This example searches among 9 crystals of the CsCl type that contain tungsten. The goal is a formation energy of 0.314 eV/atom, within 0.020 eV/atom. Each run calculates one candidate with PBEsol in the unnamed code.

The table lists the volume per atom for each candidate. These values come from earlier calculations.

```
candidate  volume per atom (Å³)
WMo                        15.5
ReW                        15.2
CoW                        13.1
MnW                        13.1
TaW                        16.5
NiW                        13.1
WSi                        13.9
VW                         14.2
NbW                        16.5
```

Among crystals of the CsCl type that contain tungsten, a larger volume per atom mostly goes with a lower formation energy. This is known from earlier results, and it guides our choice.

The search begins with VW, which gives -0.085 eV/atom. The result lies below the target. So we turn to CoW, which has a smaller volume per atom of 13.1 Å³. Its value is 0.313 eV/atom. So this is the crystal we wanted. The search took two runs.